At what pressure does the change in volume per atom of In3BP4 (P-43m) come to -1.7 %, within 0.1 %? This is settled by calculations with PBEsol in ABINIT. No settings other than 0.5, 1, 1.5 and 2 GPa were accessible to the calculations.

The first run, at 0.5 GPa, gives -0.6 %. The first run, at the extreme end of the available settings, gives a value above the target, so only the settings on one side remain. The next is 1 GPa, which gives -1.2 %. A linear estimate from the last two runs puts the target near 1.42 GPa. The closest setting available is 1.5 GPa, which gives -1.7 %. The search thus ends after three runs, the target of -1.7 % being met within the tolerance.